Biaxial strain in the (11-20) plane and the in-plane stress of MgZnCdO3 (P-3m1)

This section determines the biaxial strain in the (11-20) plane at which the in-plane stress of MgZnCdO3 (P-3m1) reaches -5.748 GPa, within 0.600 GPa, using PBEsol calculations in Quantum ESPRESSO 7.5. Runs can be carried out at -2, -1, +1 and +2 %, and at no other setting.

The opening run is made at +1 % and gives 2.670 GPa.

Physical reasoning fixes the next step. The present value is too high, and more stretching needs more tensile stress, so the search continues with -1 %, giving -2.799 GPa.

By a linear estimate through the last two points, the target lies at about -2.1 %. The next run therefore uses -2 % and gives -5.769 GPa.

This is within the tolerance, and the search ends after three runs.